We set out to find which share of Sb replaced by As gives BSb (zinc blende) a Young's modulus of 296.1 GPa, within 4.0 GPa, by calculating with PBEsol in Quantum ESPRESSO 7.5. Any answer has to come from a short list, since runs are available at 0, 25, 50, 75 and 100 % and nowhere in between.

The first run, at 25 %, gives 220.2 GPa. That is too low, and a single run does not show which way to go, so a second is made at 75 %. It gives 263.3 GPa.

We are heading the right way but have not gone far enough, so 100 % comes next. It gives 294.5 GPa. This falls within the tolerance of the target, and the search ends after three runs.